## Selecting among crystals of three elements by electronic permittivity

We screened 10 crystals of three elements for an electronic permittivity of 4.10, within 0.10, by calculating one candidate at a time with PBEsol in VASP. The minimum direct gap of each candidate, known from earlier calculations, is listed below.

```
candidate,minimum direct gap (eV)
Si3SnO8 (Fmm2),3.49
LiGaS2 (I-42d),3.03
Li8SnO6 (R-3),4.09
B3SbO6 (C2),4.28
Na3Cl2F (I4/mmm),4.87
RbKS (P4/nmm),2.16
Yb2Ti2O7 (Fd-3m),2.60
TlBiCl4 (Cmmm),1.58
LuVO4 (I4_1/a),2.51
Na2WO4 (spinel),4.94
```

Among crystals of three elements, a larger minimum direct gap had mostly gone with a lower electronic permittivity in earlier results, and this was used to select the next candidate.

We began with Na3Cl2F, which gave 2.37. This result was too low, so a crystal with a smaller minimum direct gap was taken next: Si3SnO8, with 3.49 eV, gave 2.14. The calculation for Si3SnO8 departed from the rule of thumb and moved the result away from the target, showing that more than the minimum direct gap mattered. We continued the search. As the result was too low, RbKS followed, with a smaller minimum direct gap of 2.16 eV. It gave 3.52. From a straight line through the two latest results, the target was expected near a minimum direct gap of 1.60 eV. We therefore calculated TlBiCl4, with 1.58 eV, and obtained 4.15. This crystal was therefore identified as the one sought, and the search ended after four runs.